In this part I wanted to find out at which thickness of a film with (11-20) faces the ionisation energy of Al2PN (P3m1) reaches 5.18 eV, within 0.02 eV. To answer this I ran calculations with r2SCAN in GPAW 26.7.0. I could only run the calculations at 5.2, 7, 8.7 and 10.5 Å.

The first calculation was at 8.7 Å, and the result was 5.22 eV. The value was above the target, but with only one run I did not know in which direction to change the setting. I therefore tried 7 Å next and got 5.48 eV. The change was in the wrong direction, so I switched to 10.5 Å on the opposite side and got 5.18 eV. The result is within the tolerance, which ended the search after three runs.